Tuning the volume per atom of In2CdGeO6 (P-6m2) by pressure

The question addressed here is at which pressure the volume per atom of In2CdGeO6 (P-6m2) comes to 13.86 Å³ within 0.06 Å³. Calculations with MACE-MPA-0 in MACE provide the answer. Runs can be carried out at 0, 2.5, 5, 7.5 and 10 GPa, and at no other setting.

Starting at 10 GPa, the calculation returns 12.59 Å³. The value obtained so far is too low. Since pressure lowers the volume per atom, the next run uses 5 GPa, which gives 13.05 Å³.

The last step moved in the right direction but not far enough, so the next run is made at 0 GPa. It gives 13.82 Å³. With the result inside the tolerance, the search is complete after three runs.

The runs are summarized below in the sequence in which they were made.

| pressure (GPa) | volume per atom (Å³) |
|---|---|
| 10 | 12.59 |
| 5 | 13.05 |
| 0 | 13.82 |